The aim was a volume per atom of 25.223 Å³ for SnSe2 (CdI2 type), within 0.020 Å³, by adjusting the strain along [0001] under uniaxial stress. All runs were PBE+D3(BJ) calculations in GPAW 26.7.0. Bear in mind that the only settings available for runs are -2.25, -1.5, -0.75 and 0 %.

At -2.25 %, the starting point, the result was 25.083 Å³.

Because stretching a crystal usually gives it more volume, a value that is too low tells you which side of the range to search. I therefore went to -1.5 % and got 25.211 Å³.

That falls within the tolerance, so no further runs were needed.